We want the formation energy of CsPbBr3 (Pnma) to come to −1.4381 eV/atom, give or take 0.0040 eV/atom, and we look for the share of Br replaced by Cl that does this. Each run is a PBEsol calculation in GPAW. We can only run the calculation at the following settings: 0, 8.3, 66.7, 91.7 and 100 %.

Our first calculation is at 91.7 %. It gives −1.5538 eV/atom. The value is below the target, but one run does not show the direction. So we try 100 %, which gives −1.5651 eV/atom.

The linear estimate from the two latest results is about 6.7 %. The closest setting to that is 8.3 %, which gives −1.4444 eV/atom. A linear estimate from the last two runs puts the target near 3.5 %. We run at 0 %, the closest available setting, and get −1.4356 eV/atom. That is within the tolerance, and the search ends here.